Calculations in SIESTA with PBEsol are used here. They should find the share of Mg replaced by Bi at which MgO (rock salt) reaches a lattice parameter a of 4.3027 Å, within 0.0100 Å. For this search, the available settings are 0, 3.7, 6.25 and 12.5 %. Values in between cannot be calculated.

We start at 6.25 %. The result is 4.3511 Å. Too high, then. With one run, the direction is not yet clear. We try 0 % next and get 4.2372 Å. A straight line through the last two runs reaches the target near 3.6 %. The closest available setting is 3.7 %. It gives 4.3064 Å. That is close enough to 4.3027 Å. The search stops after three runs.